Searching crystals of space group P-3m1 for a set maximum zone-centre phonon frequency without LO shift

Of 10 crystals of space group P-3m1, we looked for one with a maximum zone-centre phonon frequency without LO shift of 132.5 cm⁻¹ to within 20.0 cm⁻¹, calculating the maximum zone-centre phonon frequency without LO shift with PBEsol in the unnamed plane-wave code for one candidate at a time. Earlier calculations had given the mean nearest-neighbour distance for every candidate, as listed below.

| candidate | mean nearest-neighbour distance (Å) |
|---|---|
| In3Cu2 | 2.71 |
| Co2NiSi6 | 2.28 |
| K3NaTe2O8 | 2.04 |
| Gd2O3 | 2.30 |
| In3Ag2 | 2.86 |
| In3Au2 | 2.80 |
| MgPb2S3 | 2.80 |
| CuPdSn2 | 2.66 |
| Ti4V2CN | 2.25 |
| HgPb2SeS2 | 2.87 |

For crystals of space group P-3m1, a larger mean nearest-neighbour distance had mostly come with a lower maximum zone-centre phonon frequency without LO shift in earlier results, so the search followed that trend.

We started with CuPdSn2, which gave 223.0 cm⁻¹.

Since the result was too high, we chose In3Au2, with a larger mean nearest-neighbour distance of 2.80 Å. It gave 136.3 cm⁻¹.

With this result the crystal was identified, and the search was complete.